Searching over biaxial strain in the (010) plane for a target Fermi velocity in WMo (Cmmm)

The aim here is to find the biaxial strain in the (010) plane that gives WMo (Cmmm) a Fermi velocity of 8.032 ×10⁵ m/s, within 0.009 ×10⁵ m/s. I ran the calculations with LAK in VASP 6.6.1. The settings are limited to -1.5, -0.75, 0, +0.75 and +1.5 %, so any run has to use one of them.

The search began at 0 %, with a result of 7.993 ×10⁵ m/s. The result lies below the target, but one run says nothing about the direction, so I added a run at +1.5 %. That gave 7.879 ×10⁵ m/s. Following a straight line through the last two runs leads to about -0.51 %. The nearest available setting, -0.75 %, gave 8.032 ×10⁵ m/s. Since this lies within the tolerance, no further runs were needed. The search took three runs in total.